The aim is a volume per atom of 14.031 Å³ for K2TaNbO6 (R3m), within 0.070 Å³, by changing the biaxial strain in the (0001) plane. Each setting was calculated with PBE, using GPAW 26.7.0. Since the calculations can only be done at 0, +1.5, +3 and +4.5 %, the question really comes down to which of these settings gets closest.

A first run at 0 % gives 13.198 Å³.

The current result is too low, and stretching a crystal usually gives it more volume. Putting those two together, the next setting to try was +1.5 %. It gave 13.503 Å³.

A straight line through the last two runs reaches the target at about +4.1 %. The nearest setting available is +4.5 %, which gives 14.191 Å³.

With the target somewhere between +1.5 % and +4.5 %, the obvious next setting is +3 %. The result is 13.834 Å³.

Neither +3 % nor +4.5 % gives a value within the tolerance, although the target of 14.031 Å³ lies between their results and they are adjacent settings. The closest is +4.5 %, with 14.191 Å³. A linear estimate places the target at about +3.8 %.